The transverse strain of Hf4TiC2N3 (R3m) as a function of strain along [0001] under uniaxial stress, with a search for a target value

Here I determine, with PBEsol calculations in the unnamed plane-wave code, the strain along [0001] under uniaxial stress at which Hf4TiC2N3 (R3m) has a transverse strain of 0.349 % within 0.030 %. The available settings are -1.5, -0.75, +0.75 and +1.5 %, and I have no runs between them.

I start at +0.75 %, which gives -0.168 %.

The last result was too low. Since a crystal that is stretched in one direction usually shrinks across it, the target lies toward -1.5 %, and that run gave 0.347 %. That is close enough to the target of 0.349 %, and the search ends here.